This page tracks a search through 11 crystals of space group I-4 that contain tellurium for a volume per atom of 31.575 Å³ within 0.200 Å³, with each candidate calculated separately in UPET at the PET-OMAD-S level. Below, each candidate is shown with its mean atomic mass, known beforehand.

```
candidate   mean atomic mass (u)
ZnIn2Te4                     115
Li2GaInTe4                    89
LiIn2CuTe4                   101
CdCu2SnTe4                   109
AlAgSiTe4                     96
Al2HgTe4                     109
AlHgBiTe4                    135
AlGaAg2Te4                   103
GaInAg2Te4                   114
Li2SnPbTe4                   106
GaCuBTe4                      93
```

Since earlier results for crystals of space group I-4 that contain tellurium show that those with a higher mean atomic mass mostly have a larger volume per atom, we let the mean atomic mass guide which candidate comes next.

1. Starting with AlAgSiTe4, the volume per atom is 29.570 Å³.
2. Below target. The next choice is AlGaAg2Te4, with a higher mean atomic mass of 103 u. Its result is 30.020 Å³.
3. Because the result is too low, we choose CdCu2SnTe4 next, whose mean atomic mass of 109 u is higher. Its value is 29.566 Å³.
4. Contrary to the rule of thumb, CdCu2SnTe4 takes us further from the target, which shows that the mean atomic mass alone does not decide the outcome. We carry on from here. Because the result is too low, we choose ZnIn2Te4 next, whose mean atomic mass of 115 u is higher. Its value is 32.629 Å³.
5. Drawing a straight line through the two latest results suggests a mean atomic mass of roughly 113 u. The closest remaining crystal is GaInAg2Te4, at 114 u, which yields 31.577 Å³.

The calculation for GaInAg2Te4 gives 31.577 Å³, which meets the target of 31.575 Å³. In total, five runs were needed.